Find one of 11 films with (010) faces whose electron affinity is 4.778 eV, within 0.100 eV. You compute the candidates one after another using r2SCAN in VASP. The crystal structures were relaxed with PBE before these calculations. We start from known values. The next table gives the band gap of each candidate from earlier work.

```
candidate         crystal structure                    film  band gap (eV)
Ta2O5(010)                     Cmmm                   6.6 Å            2.3
Li2ZrO3(010)                   C2/c                  13.6 Å            3.4
GePbO4(010)                    Cmmm                  13.7 Å            0.2
Al2Ga2InAs5(010)                 Cm                   6.2 Å            0.7
TaNbO5(010)                      Cm                   7.7 Å            2.8
BiSI(010)                      Pnma                   6.2 Å            1.8
Zr2HfO6(010)                      –  8 Å, Hf at the surface            2.5
Pb3TeSe2(010)                  C2/m                  13.4 Å            1.0
Sn2Sb2Se5(010)                   Cm                  11.8 Å            1.1
SrCO3(010)                     Pnma                  10.3 Å            4.5
TiSiO4(010)                  Pmn2_1                   9.0 Å            3.3
```

The choice follows a trend from earlier results for films with (010) faces. Where the band gap is larger, the electron affinity is mostly smaller. The search begins with SrCO3(010). The calculation yields an electron affinity of 1.849 eV. The value is too low. Next is Ta2O5(010), whose band gap of 2.3 eV is smaller, and the result is 3.587 eV. A straight line through the two latest results reaches the target at a band gap of about 0.8 eV. The best match left is Al2Ga2InAs5(010) (0.7 eV), and it yields 4.737 eV. That matches the target of 4.778 eV, and the search ends after three runs.